# Finding a target minimum direct gap among crystals of four elements

The task is to find a crystal with a minimum direct gap of 1.1 eV, within 0.1 eV. There are 14 crystals of four elements to choose from. We calculate them one by one with LAK in VASP. Before these calculations, all structures had been relaxed with PBE.

The mean atomic mass is already known for every candidate. The table lists it.

```
candidate            mean atomic mass (u)
Sr2LaTaN4 (C2/m)                    68.89
Al2Ga2InAs5 (Cm)                    68.28
NaLiCu2Te2 (P-3m1)                  68.70
ScGaSnO5 (P2/m)                     39.17
Zn2PbAsP (P4mm)                     88.77
AlGaSnO5 (P2/m)                     36.93
Al3Ga3AsP5 (Pmm2)                   43.33
BaSn2PbO6 (Amm2)                    67.79
La2Al3BiO9 (Cmmm)                   47.45
Zr2HfTiS8 (C222)                    55.44
Mg4CdTeS4 (R3m)                     46.55
AlInAsP (Pmm2)                      61.92
Ba2CaHf3O9 (P4/mmm)                 66.28
BaZrAl2Se6 (I-42m)                  75.63
```

The mean atomic mass helps us here. In earlier results for crystals of four elements, crystals with a higher mean atomic mass mostly had a smaller minimum direct gap.

We begin with Al2Ga2InAs5 and obtain 1.4 eV. Too high. We need a higher mean atomic mass, so we take Sr2LaTaN4 (68.89 u). It gives 1.1 eV. It is within the tolerance, so the search ends with this crystal.